I search 14 films that contain oxygen for an electron affinity of 3.071 eV ± 0.100 eV, calculating one candidate after another with PBEsol in Quantum ESPRESSO.

The table below lists the band gap of every candidate, taken from earlier calculations.

\begin{tabular}{lrrr}
\hline
candidate & crystal structure & film & band gap (eV) \\
\hline
NaAgO(110) & half-Heusler & 3.9 Å & 0.8 \\
HfMoO5(100) & Pmn2\_1 & 5.7 Å & 2.3 \\
Zr2Ge4SeO11(10-11) & – & 12 Å, Se at the surface & 2.3 \\
WO3(11-20) & P6/mmm & 8.6 Å & 0.6 \\
Ga2O3(100) & C2/m & 11.9 Å & 2.2 \\
AlGaO3(100) & C2/m & 17.7 Å & 3.3 \\
ZrSiO4(100) & I-4m2 & 9.3 Å & 2.8 \\
K2Ge2Pb2O7(10-10) & P-3 & 15.0 Å & 2.5 \\
LaNbO4(001) & I4\_1/a & 11.5 Å & 3.9 \\
In2CuAuO4(010) & C2/m & 5.0 Å & 0.2 \\
Cs2BrClO6(010) & Cm & 12.8 Å & 4.2 \\
TiGeO4(100) & Imm2 & 3.7 Å & 3.8 \\
ZrTiPb2O6(010) & Amm2 & 12.0 Å & 2.4 \\
AlGaCu2O4(10-10) & P-3m1 & 7.6 Å & 0.9 \\
\hline
\end{tabular}

Among films that contain oxygen, a larger band gap has mostly gone with a smaller electron affinity in earlier results. This guides which candidate I try next. I start with Zr2Ge4SeO11(10-11), which gives 3.846 eV. Too high. I pick AlGaO3(100), with a larger band gap of 3.3 eV, and get 3.885 eV. AlGaO3(100) moved the result further from the target, so the band gap alone is not a reliable guide. Since the result was too high, the next candidate needed a larger band gap. I chose LaNbO4(001), with 3.9 eV, and got 2.991 eV. This crystal meets the target, which ends the search after three runs.